### Screening crystals that contain tungsten for a target mean nearest-neighbour distance

Which of 11 crystals that contain tungsten has a mean nearest-neighbour distance of 1.676 Å, within 0.030 Å? We calculate the mean nearest-neighbour distance one candidate at a time with PBEsol in VASP. Each candidate's mean atomic mass is available beforehand:

| candidate | structure | mean atomic mass (u) |
|---|---|---|
| Ba2CdWO6 | Fm-3m | 66.69 |
| CoIrW | Imma | 145.00 |
| Ta3WO8 | C2/m | 71.22 |
| Ba2NiWSe6 | Fm-3m | 99.10 |
| AlWB | Cmcm | 73.88 |
| Ta2W2Si7Ge | Imm2 | 83.23 |
| CdCu2WO4 | I4mm | 60.92 |
| WPO4 | I4_1/a | 46.47 |
| WAsSe4 | I4_1/a | 95.77 |
| Sr2MnWO6 | Fm-3m | 51.00 |
| Nb3WC2N2 | Pm | 64.32 |

Among crystals that contain tungsten, a higher mean atomic mass has mostly gone with a larger mean nearest-neighbour distance in earlier results, and this guides the search. We start with Ta3WO8, whose mean nearest-neighbour distance comes out as 2.001 Å. To lower the result, the next candidate has a lower mean atomic mass: Sr2MnWO6 at 51.00 u, yielding 2.113 Å. Against the rule of thumb, the value for Sr2MnWO6 moved away from the target. The mean atomic mass is therefore only a partial guide, and the search proceeds. To lower the result, the next candidate has a lower mean atomic mass: WPO4 at 46.47 u, yielding 1.676 Å. The search stops here: this is the crystal sought.